**Matching a target effective hole mass within a set of crystals of three elements**

We search 9 crystals of three elements for one with an effective hole mass of 0.41 mₑ within 0.03 mₑ, calculating effective hole mass with PBEsol in FLEUR for one candidate at a time. Input structures were relaxed with r2SCAN in a separate step. Previously calculated band gaps for all candidates are as follows.

```
candidate         structure  band gap (eV)
ScAlO3                  R3c           4.69
NbRhGe         half-Heusler           0.64
BaSr5O6               P-62m           2.83
Sc2AlN3                Immm           0.39
Tl2SiF6               Fm-3m           4.78
CsPbBr3    cubic perovskite           1.57
ZrGeO4                 R-3m           1.67
Sr3SeS2               P-3m1           2.20
CsAu3Te2              P-3m1           2.01
```

Earlier results for crystals of three elements show that a larger band gap mostly accompanies a larger effective hole mass. This trend guides the choice of candidates.

For ScAlO3, the first candidate, the calculated effective hole mass is 1.11 mₑ. This is above the target, so the next candidate has a smaller band gap: ZrGeO4, with a band gap of 1.67 eV. It gives 0.97 mₑ. The next candidate, Sc2AlN3, has a smaller band gap of 0.39 eV, chosen because the last result was too high. Its result is 0.39 mₑ. The crystal therefore matches the target of 0.41 mₑ within tolerance, after three runs.